Calculations with rVV10, run in the unnamed code, are used to find the pressure that brings the lattice parameter a of H6C14SN2OF2 (P-1) to 6.4717 Å, allowing 0.0200 Å either way. Any answer has to come from a short list, since runs are available at 1, 2, 3 and 4 GPa and nowhere in between.

The first run, at 2 GPa, gives 6.5875 Å. Because pressure usually shortens the lattice parameters, a value that is too high points towards 4 GPa. Running that setting yields 6.3884 Å.

If the last two results are joined by a straight line, the target lies at about 3.2 GPa. The nearest setting available, 3 GPa, gives 6.4795 Å. That is within the tolerance, so the search stops here.